**Looking through crystals of three elements for a suitable Debye temperature**

The task is to find which of 13 crystals of three elements comes to a Debye temperature of 467.58 K, allowing 20.00 K. The candidates are calculated with MACE-MPA-0 in MACE, one at a time. The following table gives the mean atomic mass of all candidates, which is known beforehand.

| candidate | structure | mean atomic mass (u) |
|---|---|---|
| Zr3HfO8 | P2 | 48.35 |
| La2CoO4 | I4/mmm | 57.25 |
| Li6CS | P-6m2 | 10.71 |
| TaNbP2 | Pmm2 | 83.95 |
| ZrHfAl6 | Cmcm | 53.95 |
| CoCu2Ag | Cmmm | 73.47 |
| CdHg2S3 | P3m1 | 101.63 |
| Sc3AlN4 | P-6m2 | 27.23 |
| Nb2PtRu | P4/mmm | 120.49 |
| Mn5CuSe6 | R-3 | 67.67 |
| Ca2ZnO3 | P-3m1 | 32.26 |
| NbVC | P4/nmm | 51.95 |
| BeAl2O4 | P2_1/m | 18.14 |

For crystals of three elements, previous calculations suggest that a higher mean atomic mass usually goes together with a smaller value of the Debye temperature. The search made use of this trend.

The first candidate is BeAl2O4, and its Debye temperature comes out as 740.86 K. The result lies above the target, so Mn5CuSe6 is tried next, as its mean atomic mass is higher (67.67 u). It gives 227.75 K. A linear estimate points to a mean atomic mass of about 44.52 u. Among the remaining crystals, Zr3HfO8 is closest (48.35 u). For it, 463.54 K is found. This result is close enough to the target of 467.58 K, so the search ends with this crystal after three runs.